### Control of the density of PbZrO3 (Amm2) through the biaxial strain in the (010) plane

I searched for the biaxial strain in the (010) plane at which the calculated density of PbZrO3 (Amm2) equals 7.666 g/cm³ within 0.020 g/cm³. All runs used r2SCAN in VASP. I could run the calculations only at the following settings: -1.6, -0.8, 0, +0.8 and +1.6 %.

A first run at 0 % resulted in 7.832 g/cm³. The last result was too high, and because stretching a crystal usually lowers its density, the following run used +0.8 %. It returned 7.755 g/cm³. The last two runs, joined by a straight line, point to about +1.72 %. I therefore calculated at +1.6 % and obtained 7.679 g/cm³. This is within the tolerance, so the search ended there after three runs.